## A search among sheets that contain tellurium for a prescribed ionisation energy

Calculations with PBE+D3(BJ) in the unnamed code are used to identify which of 8 sheets that contain tellurium has an ionisation energy of 4.743 eV, within 0.030 eV. The candidates are treated one at a time. The table below gives, for each candidate, the band gap from earlier calculations.

| candidate | form | band gap (eV) |
|---|---|---|
| Bi2Sb4Te9 | single layer | 0.82 |
| CaAsTe3 | 2 layers | 0.81 |
| Cr2SiGeTe6 | single layer | 0.30 |
| CdMoTeO6 | single layer | 3.30 |
| AlGaTe2 | 2 layers | 1.33 |
| Bi2Te3 | 3 layers | 0.47 |
| Sb2Te3 | 3 layers | 0.27 |
| Bi5SbTe8Se | 2 layers | 0.50 |

Among sheets that contain tellurium, a larger band gap has mostly gone with a higher ionisation energy in earlier results, and the search makes use of this.

The first crystal calculated is Bi2Te3, with the result 4.917 eV. As the value exceeds the target, the next candidate is chosen with a smaller band gap. This is Cr2SiGeTe6 (0.30 eV), which yields 4.825 eV. With the value too high, Sb2Te3 is chosen next for its smaller band gap of 0.27 eV. Its result is 4.565 eV. The search ends here without a match. Taken together with the guiding rule, the results so far place the band gap of the wanted crystal between 0.27 eV and 0.30 eV, yet none of the untried candidates falls in this interval. The closest result, obtained after three runs, was that of Cr2SiGeTe6, at 4.825 eV.